## Shear strain between [1-100] and [0001] required for a target c-axis lattice thermal conductivity at 300 K in CdSe (wurtzite)

Which shear strain between [1-100] and [0001] brings the c-axis lattice thermal conductivity at 300 K of CdSe (wurtzite) to 7.38 W/(m K), within 0.05 W/(m K)? r2SCAN calculations in the unnamed plane-wave code are made at several settings to find out. The available settings are limited to 0, +1.12, +2.25 and +3.38 %.

The first run, at 0 %, gives 8.65 W/(m K). With the extreme setting, the first result was too high. The search therefore continued on the one remaining side with +2.25 %, which gave 7.54 W/(m K). The last step went the right way but not far enough, so the next run is at +3.38 %. It gives 7.41 W/(m K). The value is close enough to the target, so no further run is needed. The search took three runs.

The following table gives every run described above, in order of execution.

```
strain (%)  c-axis lattice thermal conductivity at 300 K (W/(m K))
0                                                             8.65
2.25                                                          7.54
3.38                                                          7.41
```